# Screening crystals of two elements for a desired minimum direct gap

Among 15 crystals of two elements, one with a minimum direct gap of 3.257 eV within 0.200 eV is sought. Candidates are calculated one after the other with SCAN using VASP. Values of the mean atomic mass, available beforehand for every candidate, are collected in the table below.

\begin{tabular}{lrr}
\hline
candidate & structure & mean atomic mass (u) \\
\hline
WO3 & P-42\_1m & 58 \\
NbN & I4\_1md & 53 \\
MgS & P4\_2/mnm & 28 \\
Si3Ge & R3m & 39 \\
Mg3As2 & Pn-3m & 45 \\
WSi2 & P6\_222 & 80 \\
SnO2 & I4\_1/amd & 50 \\
Rb2O & antifluorite & 62 \\
SrH2 & fluorite & 30 \\
SiO2 & R32 & 20 \\
AlSb & zinc blende & 74 \\
PbTe & NiAs type & 167 \\
SiGe7 & P3m1 & 67 \\
SrSe & rock salt & 83 \\
BeO & P4\_2/mnm & 13 \\
\hline
\end{tabular}

In selecting candidates, use is made of the observation, based on earlier results for crystals of two elements, that a higher mean atomic mass is mostly associated with a smaller minimum direct gap.

The search begins with NbN, for which the calculation gives 0.848 eV.

To raise the result, a candidate with a lower mean atomic mass is selected, namely BeO (13 u). It yields 8.142 eV.

A linear estimate from the last two results puts the target near a mean atomic mass of 40 u. The closest remaining candidate is Si3Ge (39 u), which yields 1.474 eV.

Drawing a straight line through the two most recent results, the target corresponds to a mean atomic mass of roughly 32 u. Among the candidates left, SrH2, with 30 u, lies closest, and its calculation gives 3.260 eV.

As this value is within the tolerance of the target, the search is concluded, and this crystal is the one sought.